The search covers 13 crystals of four elements and seeks a formation energy of −1.3968 eV/atom, within 0.0900 eV/atom, using PBE in CP2K 2026.2 for one candidate after another. The following table gives the volume per atom of each candidate from earlier calculations.

| candidate | volume per atom (Å³) |
|---|---|
| HfTiCu2Ge2 (Cmmm) | 15.7 |
| Sr2LiReO6 (Fm-3m) | 12.6 |
| Li2GaInI6 (Fm-3m) | 42.8 |
| AlGaInN3 (P3m1) | 12.9 |
| Na2TaNbO6 (Fm-3m) | 12.5 |
| Ti2Ni2SiGe (P2_1/m) | 13.6 |
| Al2In4As5P (Cm) | 27.0 |
| Re6GePbC2 (P4/mmm) | 14.1 |
| Sn8Te3Se3S2 (Pmm2) | 30.2 |
| TiAlPdAs (Pmn2_1) | 17.2 |
| HfTiCN (R3m) | 11.0 |
| In3SbAsP (Imm2) | 31.0 |
| Ba2ZnSeO6 (Fm-3m) | 13.3 |

For crystals of four elements, earlier results link a larger volume per atom to a higher formation energy in most cases. The choice of the next candidate follows this trend. The search starts with Ti2Ni2SiGe, whose formation energy comes out at −0.7515 eV/atom. Since the value lies above the target, the search picks HfTiCN, whose volume per atom of 11.0 Å³ is smaller. It gives −1.4506 eV/atom. The crystal therefore fits the target, which ends the search.